# Screening crystals of three elements by formation energy

Which of 12 crystals of three elements has a formation energy of -1.137 eV/atom, within 0.060 eV/atom? Formation energy is calculated one candidate at a time with LDA in Quantum ESPRESSO. From earlier calculations, the candidates have the following mean nearest-neighbour distances.

| candidate | structure | mean nearest-neighbour distance (Å) |
|---|---|---|
| NbVN2 | P-6m2 | 2.0946 |
| VCoS4 | Cmmm | 2.2008 |
| Ti3Nb2N5 | R-3m | 2.1069 |
| Ti2CuRu | P4/mmm | 2.6057 |
| Ti3NbN4 | R-3m | 2.0979 |
| NaAlGe | half-Heusler | 2.6980 |
| BaSeS | Cc | 2.5640 |
| B3PN2 | Imm2 | 1.6303 |
| Pb2SeS | R-3m | 2.9493 |
| InBiO4 | Cmcm | 2.0204 |
| LiAgO | P6_3/mmc | 2.0670 |
| Pb2SeS | C2/m | 2.9494 |

The choice is guided by earlier results for crystals of three elements: where the mean nearest-neighbour distance is larger, the formation energy is mostly higher. Run 1 is LiAgO, with formation energy at -0.908 eV/atom. This is too high, so a crystal with a smaller mean nearest-neighbour distance is taken next: InBiO4, whose mean nearest-neighbour distance is 2.0204 Å. It gives -1.160 eV/atom. This crystal lies within tolerance of the target, and the search is complete.